My aim was to find a crystal among 12 crystals that contain tin with a shear modulus of 62.7 GPa, allowing a deviation of 2.0 GPa. Each candidate was calculated separately with PET-OMat-S in UPET.

The following table shows the mean nearest-neighbour distance of the candidates, as known from earlier calculations.

| candidate | mean nearest-neighbour distance (Å) |
|---|---|
| LaSn2Pb (P4/mmm) | 3.43 |
| Fe6Si3Ge2Sn (P3m1) | 2.42 |
| Ge3Sn3N8 (C2) | 1.90 |
| Ca2GeSn (Amm2) | 2.97 |
| MgSnN2 (P-4m2) | 2.10 |
| CsRbSnBr6 (F-43m) | 2.94 |
| Ni3Pd3Sn2 (Pm) | 2.66 |
| Ir3RuSn4 (R3) | 2.75 |
| CuAgSnBi (Pmm2) | 2.71 |
| ScFe5Sn2C2 (I4/mmm) | 2.13 |
| PtIr3Sn4 (R3) | 2.73 |
| Si8GeSn2C (Cm) | 2.29 |

Among crystals that contain tin, a larger mean nearest-neighbour distance mostly goes with a lower shear modulus, according to earlier results. This helped me decide which candidate to try.

My first calculation was for CuAgSnBi, with a result of 12.6 GPa. Since the result was below the target, I moved to a smaller mean nearest-neighbour distance and tried Ge3Sn3N8 (1.90 Å), which gave 66.5 GPa. A straight line through the last two results puts the target at a mean nearest-neighbour distance of about 1.96 Å. Of the candidates left, MgSnN2 (2.10 Å) comes nearest, and it gave 63.7 GPa. This crystal is the one I was looking for, so the search ended there.